## A screen of crystals that contain strontium by electronic permittivity

The runs below search 9 crystals that contain strontium for one whose electronic permittivity is 5.395, allowing 0.080 either way. Each run covers one candidate and uses PBE in VASP. Earlier calculations give the band gap for every candidate, as shown in the following table.

| candidate | structure | band gap (eV) |
|---|---|---|
| SrHfAl2O6 | P4/mmm | 2.14 |
| SrO | rock salt | 3.28 |
| BaSrZr2O6 | Imm2 | 3.46 |
| SrSO3 | P2_1/m | 4.50 |
| SrTi2PbO6 | Fm-3m | 1.88 |
| BaSrHf2O6 | Cmmm | 3.60 |
| Sr2TiSnO6 | P4mm | 2.71 |
| SrMgTaAlO6 | F-43m | 1.89 |
| SrTiO3 | R3m | 2.12 |

Among crystals that contain strontium, earlier results suggest that the electronic permittivity mostly falls as the band gap rises. The search uses this to choose the next candidate.

The search begins with SrTiO3, which gives 5.883. Too high, so the next choice is Sr2TiSnO6, whose band gap is larger (2.71 eV). The result is 4.732. Drawing a straight line through the last two points gives a band gap of roughly 2.37 eV for the target, and the nearest remaining candidate, SrHfAl2O6 (2.14 eV), yields 4.892. The closest result in this search was 5.883, for SrTiO3. According to the results and the rule used to choose candidates, the wanted crystal would need a band gap between 2.12 eV and 2.14 eV. Among the candidates not yet tried, none lies in that range, so the search closes without a match.